Problem: for Y2InN3 (P-3m1), which pressure brings the static permittivity to 35.41 within 0.50? Each trial is a PBE+D3(BJ)-ATM calculation in the unnamed plane-wave code. Only the settings 0, 5, 10 and 15 GPa can be used for runs.

The first run, at 0 GPa, gives 43.33. Too high already at the end setting: this leaves only the settings on one side. Trying 5 GPa next gives 38.71. By a straight line through the last two runs, the target lies at about 8.6 GPa. Running 10 GPa, the closest available, yields 35.58. This matches 35.41 within the tolerance, which ends the search.